Target: an in-plane stress of 1.92 GPa for Al2CuRh (P4mm), within 0.40 GPa, set by biaxial strain in the (001) plane. Runs use PET-MAD-S 1.6 in UPET. The accessible settings are limited to -2, -1, +1 and +2 %.

Starting at -1 % gives -2.07 GPa. The value so far is too low. Since more stretching needs more tensile stress, the next setting is +2 %, which gives 4.35 GPa.

By a straight line through the last two results, the target lies at about +0.9 %. Run at the nearest setting, +1 %: 2.14 GPa. The result is within the tolerance, so the search stops here, after three runs.